### Band gap of WMoO4 (single layer) as a function of share of O replaced by S

Runs with PBEsol in GPAW 26.7.0 are used to find the share of O replaced by S at which WMoO4 (single layer) reaches a band gap of 1.786 eV. A deviation of up to 0.030 eV is accepted. Calculations can be done for 0, 25, 50, 75 and 100 % and for no other setting.

A run at 25 % comes first. It gives 1.168 eV. This is too low. One run does not show which way to go. A second run at 0 % gives 1.164 eV. The last change made things worse. We switch to the other side and try 75 %. There the value is 1.478 eV.

The last step went the right way but not far enough. The next run goes further, to 100 %. It gives 1.801 eV. This falls within the tolerance of the target value, 1.786 eV. The search ends after four runs. Between the runs, the interpolated setting for exactly 1.786 eV is about 98.8 %.